**Which pressure gives InBN2 (P-4m2) the wanted lattice parameter a**

The goal is to find the pressure at which the lattice parameter a of InBN2 (P-4m2) comes to 2.934 Å, give or take 0.001 Å. The tool for this is r2SCAN, run in VASP 6.6.1. Runs were possible at a fixed set of values, namely 0, 1.5, 3 and 4.5 GPa.

At 4.5 GPa, the first calculation yields 2.911 Å. The value stands too low at this point. Because pressure usually shortens the lattice parameters, the right move is clear. The search goes to 1.5 GPa. There it finds 2.926 Å.

Drawing a straight line through the last two results points to about −0.1 GPa. The closest setting we can use is 0 GPa. It gives 2.934 Å. That is within the tolerance, so the search ends here.